## Looking through gallium vacancies for a target defect formation energy

Which of 11 gallium vacancies has a defect formation energy of 3.072 eV, within 0.200 eV? We calculate the defect formation energy with MACE-MPA-0+D3(BJ) in MACE, one candidate at a time. The table below collects the outward shift of the neighbours of the candidates, taken from earlier calculations.

```
candidate   crystal structure                                                defect  mean outward shift of neighbours (Å)
Ga4TeSeS2                P3m1            Ga vacancy (site 2 of 4), cell of 31 atoms                                 0.101
AlGa3O6                    R3            Ga vacancy (site 2 of 3), cell of 39 atoms                                 0.102
Ga2In2Te5S                 Cm            Ga vacancy (site 2 of 2), cell of 29 atoms                                −0.104
Al2Ga3InN6               P3m1            Ga vacancy (site 2 of 3), cell of 35 atoms                                 0.271
AlGa2N3                  P3m1            Ga vacancy (site 3 of 4), cell of 35 atoms                                 0.216
GaInSbP                  Pmm2                          Ga vacancy, cell of 31 atoms                                −0.301
GaAlN2                     Pm            Ga vacancy (site 4 of 4), cell of 31 atoms                                 0.136
Ga5InTe6                   Cm            Ga vacancy (site 5 of 5), cell of 35 atoms                                −0.293
AlGa2As3                 P3m1            Ga vacancy (site 1 of 2), cell of 23 atoms                                −0.299
GaInTe2                 P-6m2                          Ga vacancy, cell of 31 atoms                                −0.503
Ga3InSe3S                P3m1  Ga vacancy (next to 1 Ga and 3 Se), cell of 31 atoms                                −0.316
```

We can narrow the search with a trend seen in earlier results for gallium vacancies: those with a larger outward shift of the neighbours mostly also have a higher defect formation energy.

We begin with the Ga vacancy in GaInSbP. Its defect formation energy comes out as 1.503 eV. The value lies below the target. We therefore choose a crystal with a larger outward shift of the neighbours, namely the Ga vacancy in Ga2In2Te5S (−0.104 Å), which gives 1.619 eV. Since the result is below the target, we look for a larger outward shift of the neighbours. The Ga vacancy in AlGa3O6, at 0.102 Å, gives 9.471 eV. That is too high. Moving to a smaller outward shift of the neighbours, we take the Ga vacancy in Ga4TeSeS2, whose outward shift of the neighbours is 0.101 Å. Its result is 2.730 eV. After four runs, the search ends without a match. From the results so far and the rule that guided the search, the crystal we are looking for should have an outward shift of the neighbours between 0.101 Å and 0.102 Å. However, none of the untried candidates falls in that range. The closest result was that of the Ga vacancy in Ga4TeSeS2, at 2.730 eV.